The goal: among 16 crystals that contain hafnium, find a minimum direct gap of 2.569 eV. Within 0.100 eV is fine. The minimum direct gap comes from r2SCAN, run in the unnamed code, candidate by candidate. First, the formation energy of each candidate. These come from earlier calculations.

```
candidate,formation energy (eV/atom)
Ba2SrHf3O9 (Cmmm),-3.64
HfTiNi2Sn2 (Pmn2_1),-0.63
ZrHfSi2O8 (C2/m),-3.14
Hf2GeSnO8 (Immm),-2.75
HfSnO4 (Cmmm),-2.81
HfSnPb2O6 (C2/m),-2.18
HfRhSb (half-Heusler),-1.06
HfZnCu2Se4 (I-42m),-0.75
HfSiGe2O8 (Pm),-2.47
Hf4SiGeSn2O16 (P-4m2),-2.82
ZrHfTi2O8 (C2/m),-3.36
ZrHfO4 (I4_1/a),-3.74
ZrHf2SnO8 (I-42m),-3.24
HfSiO4 (P2_1),-3.19
Sr2HfSiO6 (Fm-3m),-3.38
HfO2 (P4_2/mnm),-3.76
```

Earlier results on crystals that contain hafnium tell us something. Formation energies and minimum direct gaps mostly move in opposite directions there. A higher formation energy points to a smaller minimum direct gap. That guides the search. We start with ZrHfSi2O8. Its minimum direct gap comes out at 3.236 eV. Too high. So next we want a higher formation energy. That's Hf2GeSnO8, at -2.75 eV/atom. It gives 2.690 eV. That's above the target. We go for a higher formation energy: HfSiGe2O8, with -2.47 eV/atom. Result: 2.518 eV. This crystal fits. The search ends here.